Aim: find the share of W replaced by Ta at which W3MoS8 (Cm) has a volume per atom of 17.30 Å³, within 0.05 Å³. Calculations with PBE+D3(BJ) in VASP. Runs can be set up at 0, 33.3, 66.7 and 100 %. Intermediate settings are not possible.

First run at 66.7 %: 17.84 Å³. With the value too high and only one run so far, the next run is at 100 %. It gives 18.29 Å³. Straight-line estimate: 27 %. Next run at the nearest available setting, 33.3 %. Result 17.46 Å³. The step was in the right direction but fell short. At 0 % the result is 17.32 Å³. The target was 17.30 Å³, and this result is within tolerance. Done.